### A target band gap among crystals of three elements

This search covers 8 crystals of three elements. The target is a band gap of 1.3 eV, within 0.1 eV. revPBE+D3 calculations in SIESTA are run for one candidate at a time. For each candidate, the mean nearest-neighbour distance is already available from earlier calculations. These values are collected in the following table.

```json
[
  {"candidate": "MgSnO2 (P4/nmm)", "mean nearest-neighbour distance (Å)": 2.0974},
  {"candidate": "MgSiAs2 (I-42d)", "mean nearest-neighbour distance (Å)": 2.4337},
  {"candidate": "ZnHg3Se4 (P-43m)", "mean nearest-neighbour distance (Å)": 2.5179},
  {"candidate": "Ga7As2P5 (R3m)", "mean nearest-neighbour distance (Å)": 2.3955},
  {"candidate": "ZnHgSe2 (P-4m2)", "mean nearest-neighbour distance (Å)": 2.4938},
  {"candidate": "Zn2SeS (P-4m2)", "mean nearest-neighbour distance (Å)": 2.3590},
  {"candidate": "MgZnO2 (R3m)", "mean nearest-neighbour distance (Å)": 1.9987},
  {"candidate": "Al2SbP (Cm)", "mean nearest-neighbour distance (Å)": 2.4516}
]
```

For crystals of three elements, earlier results link the mean nearest-neighbour distance and the band gap. Where the mean nearest-neighbour distance is larger, the band gap is mostly smaller. This guides the selection.

Candidate one is Al2SbP. Its calculated band gap is 0.9 eV.

The value is below the target. The next candidate needs a smaller mean nearest-neighbour distance. Zn2SeS has 2.3590 Å and gives 2.0 eV.

The target is estimated at a mean nearest-neighbour distance of about 2.4179 Å by a straight line through the last two points, and MgSiAs2, with 2.4337 Å, is the closest remaining choice. It gives 1.3 eV.

This is the crystal that was looked for. No further candidates need to be checked.